**Strain along [110] under uniaxial stress required for a target minimum direct gap in HfSiO4 (I4_1/amd)**

The question here is at which strain along [110] under uniaxial stress the minimum direct gap of HfSiO4 (I4_1/amd) reaches 6.234 eV, within 0.005 eV. Calculations with SCAN in VASP 6.6.1 are used to answer it. The crystal structures had been relaxed with r2SCAN before these calculations were run. The available settings are limited to -1.5, -0.75, 0, +0.75 and +1.5 %, and no runs are possible between or beyond them.

At 0 %, the first calculation gives 6.317 eV. The result is too high. To see which way to move, a second run is made at +0.75 %, giving 6.279 eV. From the last two runs, a linear estimate places the target near +1.64 %. The run at +1.5 %, the nearest available setting, gives 6.232 eV. The value falls within the tolerance of the target, which completes the search in three runs.